Which biaxial strain in the (10-10) plane brings Mg (hcp) to the target minimum optical phonon frequency?

Using PBE+rVV10L in VASP, we look for the biaxial strain in the (10-10) plane at which Mg (hcp) has a minimum optical phonon frequency of 117 cm⁻¹, give or take 1 cm⁻¹. We can only run the calculation at 0, +1.5, +3 and +4.5 %.

The starting point is +4.5 %, with a result of 99 cm⁻¹. A first run at the outermost setting gave a value that was too low. The only way to go from there is toward the other end, so we tried +3 % next and got 108 cm⁻¹.

From a straight line through the two latest points, the target should lie near +1.5 %. At +1.5 %, the nearest available setting, we get 117 cm⁻¹. This meets the target of 117 cm⁻¹ within the tolerance, so no further runs are needed.

Below is the full list of runs described so far, in the order in which they were made.

```
strain (%)  min. optical phonon at Γ (cm⁻¹)
4.5                                      99
3                                       108
1.5                                     117
```